**Mean nearest-neighbour distance of MoB2 (P6/mmm) as a function of thickness of a film with (11-20) faces**

At what thickness of a film with (11-20) faces does the mean nearest-neighbour distance of MoB2 (P6/mmm) come to 1.939 Å, to within 0.001 Å? I looked for it with r2SCAN, run in VASP. Any run would have to use one of 4.5, 7.6, 10.6 and 13.6 Å.

Starting at 10.6 Å, I got 1.944 Å. The value is above the target. With a single run the direction is unclear, so I tried 7.6 Å. That gives 1.941 Å.

The change went the right way but fell short. Going on to 4.5 Å gives 1.939 Å. This one is within the tolerance. The search is finished.